Searching crystals that contain selenium for a chosen Fermi velocity

Among 8 crystals that contain selenium, which one has a Fermi velocity of 3.73 ×10⁵ m/s (within 0.20 ×10⁵ m/s)? We compute candidates singly with PBE in FLEUR. We take the crystal structures from an earlier relaxation with PBEsol. The candidates and their known mean atomic masses:

| candidate | mean atomic mass (u) |
|---|---|
| Mn2TeSe (P-6m2) | 79.11 |
| CrFeTeSe (P3m1) | 78.60 |
| InCdTeSe (P4/mmm) | 108.45 |
| AuBiTeSe (R3m) | 153.13 |
| TaInSe2 (P-6m2) | 113.43 |
| Cd2SeO (R-3m) | 79.95 |
| Cd2TeSe (R-3m) | 107.85 |
| Zn2TeSe (P-6m2) | 84.33 |

To choose candidates, we use a trend from earlier results: among crystals that contain selenium, a higher mean atomic mass mostly comes with a higher Fermi velocity. The first candidate is CrFeTeSe, and its Fermi velocity comes out as 3.12 ×10⁵ m/s. We need a higher mean atomic mass and take Cd2SeO, with 79.95 u. It returns 3.36 ×10⁵ m/s. The value lies below the target, so the next candidate has a higher mean atomic mass: Zn2TeSe at 84.33 u, giving 5.48 ×10⁵ m/s. We now compare the remaining candidates with the range that the search rule and the results define: a mean atomic mass between 79.95 u and 84.33 u. None of them lies inside it, and the search closes here. The nearest value so far is 3.36 ×10⁵ m/s, for Cd2SeO.